Target: a longitudinal speed of sound of 4.11 km/s for CdS (wurtzite), tolerance 0.04 km/s. Variable: share of Cd replaced by Hg. Calculations: PET-OMAD-S in UPET. The accessible settings are limited to 0, 25, 50 and 75 %.

Run 1 at 25 %: 3.81 km/s.

Too low. To establish the direction, the next run is at 75 %, which gives 3.34 km/s.

Wrong direction. Next: 0 %, on the opposite side. Result: 4.12 km/s.

The target of 4.11 km/s is met within tolerance, and the search stops here.

By interpolation between the runs, exactly 4.11 km/s corresponds to about 0.8 %.